Films that contain aluminium: search by ionisation energy

This page follows a search among 15 films that contain aluminium for an ionisation energy of 5.44 eV, within 0.10 eV. Each candidate gets its own HSE06 calculation in VASP. We relax the crystal structures with PBEsol before these calculations. We start from the band gap of each candidate, which earlier calculations provide. These values appear in the table below.

```
candidate             crystal structure                     film  band gap (eV)
AlIn2SbAs2(11-20)                  P3m1                    4.3 Å           2.18
AlGa2Sb2As(100)                    Imm2                    8.5 Å           1.22
AlInCu2O4(11-20)                  P-3m1                    7.7 Å           1.54
SrCaAl4Si4(11-20)                     –   8 Å, Sr at the surface           0.70
Al2AsP(11-20)                      P3m1                    7.9 Å           2.45
Al2PN(11-20)                        R3m                    8.6 Å           1.43
Zn7Al7Sb2P5S7(11-20)                  –  13 Å, Sb at the surface           2.25
YAlN2(11-20)                       R-3m                    8.0 Å           1.90
KTi2AlO6(110)                      Amm2                    4.3 Å           4.86
Al4AsP3(010)                         Cm                    7.8 Å           2.02
AlH3(11-20)                        R-3c                    8.8 Å           3.27
AlIn4Sb3As2(010)                     Cm                    6.7 Å           0.77
Al5As3P2(100)                     I-4m2                    4.0 Å           2.69
AlSb(11-20)                           –  11 Å, Sb at the surface           1.70
Al3In2P5(11-20)                     R3m                    6.0 Å           1.18
```

We choose candidates using a trend from earlier results for films that contain aluminium: where the band gap is larger, the ionisation energy is mostly higher. First comes Al2AsP(11-20), with a result of 6.13 eV. We need a lower result, so we take AlSb(11-20), with a smaller band gap of 1.70 eV. The calculation gives 5.42 eV. This crystal matches the target of 5.44 eV, and the search ends.